# Search over biaxial strain in the (0001) plane for a target mean nearest-neighbour distance in Ti2AlN (P6_3/mmc)

The target is a mean nearest-neighbour distance of 2.236 Å for Ti2AlN (P6_3/mmc), with a tolerance of 0.001 Å. We vary the biaxial strain in the (0001) plane and compute each setting with PBEsol in the unnamed code. Runs are possible only at -3, -2, -1 and 0 %, and the search therefore stays within this set.

We begin with a run at 0 %. It gives 2.250 Å.

So far the value is too high. We know that stretching a crystal usually moves its atoms apart. The next run therefore uses −2 % and returns 2.236 Å. This is close enough to the target of 2.236 Å, and the protocol ends after two runs.